**Screening crystals that contain selenium for a given mean nearest-neighbour distance**

Among 15 crystals that contain selenium, which one comes to a mean nearest-neighbour distance of 2.5434 Å, within 0.0300 Å? To find out, MACE-MPA-0+D3(BJ) calculations are run in MACE, one crystal at a time.

The mean atomic mass of each candidate is already known and is listed below.

| candidate | mean atomic mass (u) |
|---|---|
| TeSe3O12 (P-1) | 34.78 |
| Mg2Zn2SeS3 (Amm2) | 44.32 |
| Ga2TeSe (P3m1) | 86.50 |
| MgZn3SeS3 (Amm2) | 49.45 |
| Mg3SeO6 (R-3) | 24.79 |
| InAgSe2 (I-42d) | 95.16 |
| In4Se3S (R3m) | 91.03 |
| Mg2CdSeS2 (Cmc2_1) | 50.69 |
| SiSn3Se8 (P-3m1) | 84.67 |
| BiSb3Te4Se2 (R3m) | 124.26 |
| YAgSeO (I4_1md) | 72.94 |
| CuAgSe (Cmcm) | 83.46 |
| Mo2TeSe2S (Cm) | 84.92 |
| Al2Ga6Te3Se3S2 (Pm) | 72.26 |
| Zn2Cd2TeSe3 (Fmm2) | 90.01 |

Among crystals that contain selenium, a higher mean atomic mass has mostly gone with a larger mean nearest-neighbour distance in earlier results. The search uses this to pick candidates.

The search begins with TeSe3O12, whose mean nearest-neighbour distance is 1.8501 Å.

The result is too low. We move to a crystal with a higher mean atomic mass, InAgSe2 (95.16 u), which gives 2.6197 Å.

A straight line through the last two results puts the target at a mean atomic mass of about 89.17 u. Of the crystals left, Zn2Cd2TeSe3 comes nearest, at 90.01 u, and gives 2.5403 Å.

Since this lies within the tolerance, the search ends with this crystal.